The question here is which of 16 crystals of space group R3m has a volume per atom of 13.8 Å³, within 0.5 Å³. The volume per atom is calculated with PET-OMAD-S in UPET, one candidate at a time.

For every candidate the mean atomic mass is already available, as shown in the following table.

| candidate | mean atomic mass (u) |
|---|---|
| In4TeSeC2 | 86.23 |
| Pb4TeSeS2 | 137.44 |
| AlInSbN | 69.39 |
| Al2Ga2InAs5 | 68.28 |
| Ta3Al2Si2C3 | 68.90 |
| AlGaAsP | 50.65 |
| TiCdAs2 | 77.53 |
| NiS | 45.38 |
| AlCuAg | 66.13 |
| AlTlPN | 69.09 |
| B2SbAs | 54.58 |
| In4As3N | 87.26 |
| ZrSi6Ge2C5 | 33.22 |
| Si2Ge3 | 54.81 |
| BiSe3 | 111.47 |
| Al2GaInP4 | 45.30 |

What helps here is that, for crystals of space group R3m, earlier results show a higher mean atomic mass mostly going with a larger volume per atom. I picked candidates on that basis.

The first calculation, for AlGaAsP, gave 21.5 Å³.

That is too high, so the next candidate has a lower mean atomic mass: ZrSi6Ge2C5, with 33.22 u. It gave 13.7 Å³.

That matches the target of 13.8 Å³ within the tolerance, so this is the crystal I was looking for. It took two runs to find it.